Goal: among 14 films with (110) faces, find one with an electron affinity of 4.005 eV within 0.100 eV. The electron affinity is computed with MS2 in VASP for one candidate after another. The crystal structures were relaxed beforehand with r2SCAN.

From earlier calculations I already have the band gap of every candidate. They are listed here.

| candidate | crystal structure | film | band gap (eV) |
|---|---|---|---|
| NbBiO4(110) | Cmc2_1 | 11.3 Å | 2.80 |
| MgO(110) | zinc blende | 21.2 Å | 3.21 |
| HfSnS4(110) | Imma | 10.4 Å | 1.43 |
| Pb2SeS(110) | P4/mmm | 6.0 Å | 1.68 |
| CaSe(110) | rock salt | 12.5 Å | 2.29 |
| HgTe(110) | zinc blende | 6.9 Å | 0.81 |
| YAsO4(110) | I4_1/amd | 10.0 Å | 4.01 |
| SnS2(110) | I-42d | 11.7 Å | 1.97 |
| InN(110) | zinc blende | 10.6 Å | 0.45 |
| Na2Se(110) | antifluorite | 9.7 Å | 2.50 |
| CdSe(110) | zinc blende | 6.6 Å | 1.75 |
| InSb(110) | zinc blende | 4.6 Å | 1.12 |
| InAgSe2(110) | I-42d | 13.1 Å | 1.05 |
| Ta2O5(110) | C2/c | 9.1 Å | 3.21 |

Earlier results for films with (110) faces show that those with a larger band gap mostly have a smaller electron affinity. This relation guides the choice among the candidates.

1. Starting with HgTe(110), I obtain an electron affinity of 4.163 eV.
2. That is too high, so the next candidate should have a larger band gap. I chose InAgSe2(110), whose band gap is 1.05 eV. It gives 4.652 eV.
3. With InAgSe2(110) the result moved away from the target. So band gap alone does not settle it, and I continue. Since the result is above the target, I picked a crystal with a larger band gap: CdSe(110), at 1.75 eV. It gives 4.020 eV.

This crystal meets the criterion, so I stopped after three runs.